There are 9 crystals with the zinc-blende structure to choose from, and the goal is a longitudinal speed of sound of 4.023 km/s within 0.080 km/s. Candidates are calculated in turn with Stillinger-Weber in LAMMPS.

The table lists the mean nearest-neighbour distance for each candidate, as obtained in earlier calculations.

| candidate | mean nearest-neighbour distance (Å) |
|---|---|
| GaN | 1.954 |
| ZnTe | 2.642 |
| CdSe | 2.620 |
| HgSe | 2.634 |
| ZnS | 2.341 |
| HgTe | 2.797 |
| ZnSe | 2.455 |
| CdS | 2.527 |
| HgS | 2.537 |

The choice follows a trend seen in earlier results for crystals with the zinc-blende structure: those with a larger mean nearest-neighbour distance mostly have a lower longitudinal speed of sound.

The search begins with CdS, which gives 4.913 km/s. Too high. The next candidate is ZnTe, whose mean nearest-neighbour distance is larger at 2.642 Å, and it gives 3.712 km/s. A linear estimate from the last two points places the target near a mean nearest-neighbour distance of 2.612 Å. The nearest candidate left is CdSe (2.620 Å), which gives 4.072 km/s. That matches the target within the tolerance, so the search stops with this crystal.